At what strain along [11-20] under uniaxial stress does the volume per atom of ScAlN2 (R-3m) reach 9.79 Å³, within 0.01 Å³? We answer this with calculations using PBEsol in the unnamed plane-wave code. Only the following settings are available for runs: 0, +1, +2 and +3 %.

The first run, at +3 %, gives 9.91 Å³.

Our current result is too high. We know that stretching a crystal usually gives it more volume, and this tells us to move to +2 %. There the value is 9.85 Å³.

The linear estimate from the last two runs is about +1.0 %. The nearest setting we can use is +1 %, and it yields 9.79 Å³.

That is within the tolerance, and the search is complete.